The question is which of 11 crystals of three elements has a minimum direct gap of 1.04 eV, within 0.10 eV. I calculate the minimum direct gap for one candidate at a time with HSE06@PBE in GPAW. The crystal structures were relaxed beforehand with rev-vdW-DF2. I use the known mean atomic mass of each candidate, given in this table:

| candidate | mean atomic mass (u) |
|---|---|
| WBr2O2 (Pmma) | 75.13 |
| Hf4Se7S (P3m1) | 108.23 |
| MgGeO2 (Cm) | 32.23 |
| W2Te3S (P3m1) | 130.42 |
| HgPbS2 (R3m) | 117.98 |
| CdBi4Te7 (P-3m1) | 153.46 |
| InAlN2 (Pmma) | 42.45 |
| BePbF4 (Pnma) | 48.70 |
| Zn2GeSe3 (P3m1) | 73.38 |
| Pb3SO6 (P2_1/m) | 74.97 |
| WMoO4 (P-3m1) | 57.30 |

I guide the choice by a trend seen in earlier results for crystals of three elements: those with a higher mean atomic mass mostly have a smaller minimum direct gap.

1. My first calculation is for MgGeO2. It gives 2.80 eV.
2. The last value is too high. I continue with Pb3SO6, whose mean atomic mass of 74.97 u is higher, and get 3.84 eV.
3. With Pb3SO6, the value moved away from the target. This shows that the mean atomic mass is not the only thing that counts. I continue. With the result above the target, I go to a higher mean atomic mass and calculate CdBi4Te7 (153.46 u). It gives 0.64 eV.
4. I estimate with a straight line through the last two results that the target lies at a mean atomic mass of about 143.65 u. The nearest remaining candidate, W2Te3S (130.42 u), gives 1.10 eV.

The result is close enough to 1.04 eV, so this crystal is my answer.